We want the share of N replaced by H at which Ti2NbVN4 (Pmmm) has a lattice parameter c of 5.9694 Å, give or take 0.0002 Å. The runs below use PBEsol in Quantum ESPRESSO 7.5. For this one, runs can be done at 0, 6.25, 12.5 and 25 % and nowhere in between.

The run at 0 % is the starting point, and it yields 5.9689 Å.
Since the opening run sat at an extreme of the available settings and fell short, there is only one direction left to go. The next choice is therefore 12.5 %, which gives 5.9700 Å.
Drawing a straight line through the last two points puts the target near 5.7 %. The closest setting I can use is 6.25 %, and it gives 5.9694 Å.
That is within the tolerance, so the search stops here.